Suppose we want a crystal with an electron affinity of 4.49 eV, give or take 0.08 eV, among 10 films with (11-20) faces. We calculate the electron affinity of the candidates one by one with PBE, using VASP. Before these calculations, the structures had been relaxed with another method, PBEsol. Before starting, it helps to look at the band gap of the candidates, which earlier calculations have already provided.

| candidate | crystal structure | film | band gap (eV) |
|---|---|---|---|
| Al5Ga3In2N10(11-20) | – | 8 Å, In at the surface | 1.4 |
| Al2BAs3(11-20) | P3m1 | 5.7 Å | 0.2 |
| Si2GeSn(11-20) | R3m | 8.2 Å, H-capped | 1.2 |
| In2PN(11-20) | R3m | 7.6 Å | 0.6 |
| SnC(11-20) | wurtzite | 10.7 Å, H-capped | 2.0 |
| BaTaSbO6(11-20) | P312 | 5.4 Å | 2.6 |
| InN(11-20) | wurtzite | 10.6 Å | 0.4 |
| LaCuO2(11-20) | R-3m | 9.5 Å | 1.9 |
| Si2Ge(11-20) | P3m1 | 3.9 Å, H-capped | 2.1 |
| SiGe3Sn2(11-20) | P3m1 | 8.4 Å, H-capped | 0.9 |

To choose among the candidates, we relied on a trend seen in earlier results for films with (11-20) faces: a larger band gap mostly goes with a smaller electron affinity.

1. We start with SnC(11-20). Its electron affinity is 2.61 eV.
2. Since we are below the target, we look for a smaller band gap. For InN(11-20) it is 0.4 eV, and the result is 4.93 eV.
3. If the result changes linearly with the band gap through the last two points, the target lies at about 0.7 eV. We therefore take In2PN(11-20), whose band gap of 0.6 eV is the closest left, and get 4.50 eV.

So this is the crystal that was sought, and the search ends at this point.